The minimum direct gap as a search criterion across crystals that contain iodine

This search covers 9 crystals that contain iodine. We seek a minimum direct gap of 5.326 eV within 0.100 eV. Each candidate is calculated in turn with HSE06+D3(BJ) in VASP. The crystal structures were relaxed with PBE beforehand. We already know the mean atomic mass of all candidates. The table shows it.

```
candidate    structure  mean atomic mass (u)
AuI           wurtzite                161.94
AgI           wurtzite                117.39
CuI           wurtzite                 95.22
LiI           wurtzite                 66.92
SrIBr           P4/nmm                 98.14
Cu5AgI6             Pm                 98.92
CuI        zinc blende                 95.22
AgBiAsI            R3m                129.67
NaI          rock salt                 74.95
```

The choice follows a trend from earlier results for crystals that contain iodine: where the mean atomic mass is higher, the minimum direct gap is mostly smaller.

The first candidate is Cu5AgI6. Its minimum direct gap comes out at 2.505 eV. Since this is too low, a crystal with a lower mean atomic mass is taken next: LiI, with a mean atomic mass of 66.92 u, which gives 5.373 eV. The tolerance is met. The search is complete after two runs.